**Finding the biaxial strain in the (001) plane at which ZrTi3Si2Ge2 (Pm) reaches a target volume per atom**

For ZrTi3Si2Ge2 (Pm), we look for the biaxial strain in the (001) plane that gives a volume per atom of 16.16 Å³ within 0.01 Å³. Each run is a calculation with PET-OMat-S in UPET 0.3.1. Each run must use one of the following settings: -1.5, -1, -0.5 and 0 %.

A first calculation is made at 0 %. The result is 16.33 Å³. It is known that stretching a crystal usually gives it more volume. With the present value too high, the search therefore continues with −1 %, and the result is 16.16 Å³. This result lies within the tolerance of the target, and the search ends here.